Calculations with r2SCAN+rVV10 in VASP were used to determine the pressure at which NaF (rock salt) attains a volume per atom of 10.888 Å³, within 0.050 Å³. Within this study, runs can be made at 0, 1.5, 3, 4.5 and 6 GPa and at no other setting.

At 3 GPa, the initial calculation yields 11.277 Å³. At this stage the result was too high. It is known that pressure lowers the volume per atom, so 4.5 GPa was chosen next, giving 11.054 Å³. A straight line through the last two runs reaches the target at about 5.6 GPa. The nearest available setting, 6 GPa, gives 10.871 Å³. After three runs, the setting 6 GPa gives 10.871 Å³, which meets the target of 10.888 Å³.